To identify the biaxial strain in the (0001) plane giving a density of 3.39 g/cm³ (tolerance 0.01 g/cm³) for KLaS2 (R-3m), we performed PET-OMAD-S calculations in UPET at several settings. Runs are available at 0, +1.5, +3 and +4.5 % and at no other settings.

We began at 0 %, which yields 3.56 g/cm³. The value obtained so far is too high. Since stretching a crystal usually lowers its density, the next run was made at +1.5 %, which gives 3.49 g/cm³. From the last two runs, a linear estimate puts the target at approximately +3.6 %. At +3 %, the closest available setting, the value is 3.43 g/cm³. A linear estimate based on the last two points places the target near +4.0 %. We therefore ran at +4.5 %, the closest setting available, and obtained 3.40 g/cm³. With the target of 3.39 g/cm³ now matched within the tolerance, the search ends after four runs.